At what pressure does the minimum direct gap of Ca2PI (R-3m) come to 1.281 eV, to within 0.020 eV? I looked for it with PBEsol, run in Quantum ESPRESSO 7.5. At the moment the only settings I can compute are 0, 2, 4 and 8 GPa.

The first run, at 0 GPa, gives 1.758 eV. Since the first run already used a setting at the end of the range, there was nowhere to go but back. Its value had been too high. I moved to 2 GPa. That run gives 1.623 eV.

A linear estimate through the last two runs points to about 7.1 GPa. 8 GPa is the nearest setting available, and it gives 1.292 eV. This is close enough to 1.281 eV. The search ends after three runs.

Here are all the runs, in the order I made them.

\begin{tabular}{lr}
\hline
pressure (GPa) & minimum direct gap (eV) \\
\hline
0 & 1.758 \\
2 & 1.623 \\
8 & 1.292 \\
\hline
\end{tabular}